## Search for the biaxial strain in the (0001) plane at which SiGe3Sn4 (P3m1) reaches a given volume per atom

For SiGe3Sn4 (P3m1), the biaxial strain in the (0001) plane is varied until the volume per atom comes to 30.3 Å³ within 0.1 Å³. Runs use VASP with PBE. Calculations can be run at -1.5, 0, +1.5 and +3 % and at no other settings.

The search starts at 0 % with a result of 29.6 Å³. With the value too low, the search moves toward +3 % because stretching a crystal usually gives it more volume. That run gives 31.0 Å³. The linear estimate from the last two runs is about +1.5 %. The next run uses the nearest available setting, +1.5 %, and gives 30.3 Å³. This meets the target 30.3 Å³ within the tolerance. The search ends here, after three runs.